Target: a Debye temperature of 429.5 K, within 5.0 K, among 15 crystals that contain nickel. Each candidate is calculated with PET-OMat-S in UPET, one after the other. For all candidates, the mean atomic mass is known beforehand:

```
candidate           mean atomic mass (u)
Al3NiRu (I4mm)                        48
LaYNi2C4 (Pmm2)                       49
Fe3Co3Ni2 (Pmmm)                      58
LaAl3Ni (I4mm)                        56
ZnNiPt2 (C2/m)                       129
CoNi7 (Fm-3m)                         59
Ti4NiP (P4/mcc)                       47
Al3Ni4Ge (Im-3m)                      49
Co2NiCu (Pmm2)                        60
NiMoO4 (Cmcm)                         36
Nb8GaNi2Si (P422)                     80
TiNi3Ru3W (Pmm2)                      89
ZrHfNi6 (P-6m2)                       78
NiCu3 (Cu3Au type)                    62
MnFe2Ni5Pt4 (Pmmm)                   103
```

The choice of candidate follows a trend from earlier results for crystals that contain nickel: where the mean atomic mass is higher, the Debye temperature is mostly lower.

The first candidate is Nb8GaNi2Si, with a Debye temperature of 410.2 K. With the value too low, ZrHfNi6 follows, with a lower mean atomic mass of 78 u. It yields 386.4 K. Contrary to the rule of thumb, ZrHfNi6 lies further from the target, which shows that mean atomic mass alone does not decide. The search goes on. Since the value is below the target, a crystal with a lower mean atomic mass is chosen next. This is Co2NiCu, at 60 u, and it gives 432.4 K. With this value inside the tolerance, the crystal is the one sought, and the workflow finishes after three runs.